**Finding the right biaxial strain in the (001) plane for a chosen maximum zone-centre phonon frequency without LO shift in SiO2 (rutile)**

The goal is a maximum zone-centre phonon frequency without LO shift of 990 cm⁻¹ for SiO2 (rutile), give or take 2 cm⁻¹. The question is what biaxial strain in the (001) plane gets there. We use r2SCAN calculations in the unnamed code to find out. Runs were possible at a fixed set of settings only. These were -1.5, -1, -0.5 and 0 %.

We start at -0.5 %. The result is 967 cm⁻¹. That is too low. One run does not show which way to go, so we try -1 %. It gives 977 cm⁻¹. Fitting a straight line to the last two runs gives about -1.65 %. So the next run is at -1.5 %. It gives 989 cm⁻¹. This is close enough to the target of 990 cm⁻¹. The search stops after three runs.